For GaAs (wurtzite), we vary the shear strain between [0001] and [1-100] and calculate the band gap with HSE06 in VASP 6.6.1 until it meets 1.20 eV, within 0.01 eV. For this question, the workflow performs runs at 0, +1.8, +3.6 and +5.4 % and at no intermediate setting.

Starting at 0 %, the calculation gives 1.34 eV. The first run uses a setting at the end of the available range and gives a value that is too high. Only settings on one side remain, so the next run uses +3.6 %, which gives 1.27 eV. The last step moved in the right direction but not far enough, so the next run goes further, to +5.4 %. It gives 1.20 eV. This lies within the tolerance of the target, so the search ends here.